Calculations with MACE-MPA-0, performed in MACE, were used to establish at which biaxial strain in the (0001) plane the in-plane stress of GeTe (R3m) came to -1.3 GPa within a tolerance of 0.1 GPa. Only the settings -2, -1, +1 and +2 % were accessible to the calculations.

At +2 %, the initial calculation yielded 1.4 GPa.

The current value was too high, and because more stretching needs more tensile stress, the search turned to the side this implied. At +1 % the result was 0.7 GPa.

The last two results, joined by a straight line, pointed to roughly -1.9 %. Since -2 % was the nearest available setting, the run was made there, giving -1.3 GPa.

This met the target of -1.3 GPa within the tolerance, and no further runs were made.